The task is to find the thickness of a hydrogen-capped film with (100) faces at which the minimum direct gap of SiGe (Pnma) reaches 0.68 eV, within 0.01 eV. Calculations with PBE in SIESTA answer it. The search is limited to 9.8, 13.1, 16.3 and 19.6 Å. Runs cannot be made at any other setting.

The first run is at 19.6 Å. It gives 0.44 eV. No setting lies past the one used first. That first value was too low. The search can therefore move in one direction only. It moves to 16.3 Å, which gives 0.48 eV. The change helped but was not enough. A run further on, at 9.8 Å, gives 0.68 eV. The result meets the target of 0.68 eV within the tolerance. The search stops after three runs.